### Finding the share of Cd replaced by Zn at which Cd4TeSeS2 (Pm) reaches a given mean nearest-neighbour distance

Cd4TeSeS2 (Pm): which share of Cd replaced by Zn gives a mean nearest-neighbour distance of 2.469 Å, to within 0.003 Å? Calculations with PET-MAD-S 1.6 in UPET should answer this. Calculations are limited to the settings 0, 37.5, 50, 75 and 100 %.

At 50 % the result is 2.461 Å. The value is too low, but a single run gives no direction. Tried 75 % next and got 2.429 Å. Since the last step went away from the target, the next run is at 37.5 %, on the other side. It gives 2.469 Å. That meets the target of 2.469 Å within tolerance. No further runs needed.